At which biaxial strain in the (0001) plane does the strain normal to the plane of Sr2NCl (R-3m) come to 1.245 %, within 0.100 %? This question is answered here with PBEsol calculations in SIESTA. Only the settings -2, -1, +1 and +2 % were available for the runs.

I started with a run at +2 %, which gives −1.230 %. It is known that a crystal that is stretched in a plane usually gets thinner across it. As the current value was too low, this pointed towards −1 %, and that run returned 0.627 %.

A linear estimate from the last two runs puts the target near −2.0 %, so I chose the nearest available setting, −2 %, where the result is 1.250 %. That is within the tolerance, so this run concluded the search.